# Choosing biaxial strain in its plane to set the film height of PbBr2 (single layer)

The aim is to find the biaxial strain in its plane at which PbBr2 (single layer) has a film height of 3.30 Å, to within 0.01 Å. I use PBEsol in VASP 6.6.1. The settings I can compute are limited to 0, +1.2, +2.4 and +4.8 %.

I start at 0 % and obtain 3.34 Å.
My first run used the setting at one end of the range, and its result came out too high. That leaves only settings on one side, so I ran +1.2 % next, which gives 3.27 Å.
Outcome: no suitable setting. 0 % and +1.2 % are neighbouring settings whose results enclose 3.30 Å, but each misses the tolerance. Best of the two is +1.2 % (3.27 Å). By linear interpolation the target would be met at about +0.7 %.